To identify which of 14 crystals that contain ruthenium has a mean nearest-neighbour distance of 2.48 Å, within 0.01 Å, candidates are calculated singly with r2SCAN+rVV10 in VASP.

The candidates and their known mean atomic mass are as follows.

| candidate | structure | mean atomic mass (u) |
|---|---|---|
| AlRu | CsCl type | 64 |
| Ti2Al3PtRu4 | R3m | 78 |
| RuSe2 | Pa-3 | 86 |
| HfRu | CsCl type | 140 |
| NiPdRuSi6 | P3m1 | 48 |
| Ru4Si3C | R3 | 63 |
| BaRu2As2 | I4/mmm | 98 |
| AgRu | WC type | 104 |
| LaRu2As2 | I4/mmm | 98 |
| IrRu | WC type | 147 |
| AlRu2W | Heusler | 103 |
| Ru4Si3Sn | R3 | 76 |
| AlRu7 | Fm-3m | 92 |
| RuMo | P4/mmm | 99 |

Among crystals that contain ruthenium, those with a higher mean atomic mass have mostly had a larger mean nearest-neighbour distance in earlier results, and the search uses this as a guide. The search starts with RuMo, which gives 2.73 Å. The result is too high. The next candidate, NiPdRuSi6, has a lower mean atomic mass (48 u) and gives 2.38 Å. A linear estimate based on the last two results points to a mean atomic mass of about 63 u, and Ru4Si3C, the nearest remaining candidate at 63 u, yields 2.20 Å. With Ru4Si3C, the result moved away from the target instead of toward it. The mean atomic mass evidently does not account for everything, and the search continues. Since the value falls short of the target, a crystal with a higher mean atomic mass is chosen next. This is BaRu2As2, at 98 u, which gives 2.63 Å. Linear estimation from the last two results places the target near a mean atomic mass of 86 u. The closest remaining candidate is RuSe2, at 86 u, which gives 2.48 Å. This matches the target within the tolerance, so this crystal is the one sought.